Choice of share of Se replaced by Te for a target mean nearest-neighbour distance in Sn4Se3S5 (R3m)

Problem: at which share of Se replaced by Te does the mean nearest-neighbour distance of Sn4Se3S5 (R3m) reach 2.638 Å, within 0.003 Å? Calculations with PBE in the unnamed plane-wave code answer this. Only the following settings are available for calculation: 0, 33.3, 66.7 and 100 %.

First run: 33.3 %, result 2.658 Å. Since the value exceeds the target and one run gives no direction, the next run is at 0 %. The result is 2.639 Å. The deviation from the target 2.638 Å is within the tolerance. The search ends here.